Using VASP and PBEsol, we sought the strain along [0001] under uniaxial stress at which the maximum zone-centre phonon frequency without LO shift of SrBi2O6 (P-31m) comes to 565.03 cm⁻¹, with a tolerance of 0.70 cm⁻¹. The calculations are limited to -3, -1.5, 0, +1.5 and +3 %.

A first calculation at 0 % yields 558.56 cm⁻¹. Since the value is too low and one run leaves the direction open, we test +3 % and get 551.59 cm⁻¹. From a straight line through the last two runs, the estimate is -2.8 %. The run at -3 %, nearest to it, gives 564.79 cm⁻¹. The result is within tolerance, which ends the search after three runs.